# Finding the biaxial strain in the (100) plane that gives Zr2Ti2NbN5 (Immm) a target mean nearest-neighbour distance

Using VASP 6.6.1 at the PBEsol level, we search for the biaxial strain in the (100) plane that brings the mean nearest-neighbour distance of Zr2Ti2NbN5 (Immm) to 2.172 Å within 0.001 Å. The accessible settings are limited to -1.5, 0, +1.5 and +3 %.

We start at +3 % and obtain 2.179 Å.
The value so far is too high. Since stretching a crystal usually moves its atoms apart, the next run uses +1.5 % and gives 2.173 Å.
Agreement with the target of 2.172 Å is within the tolerance, which concludes the search after two runs.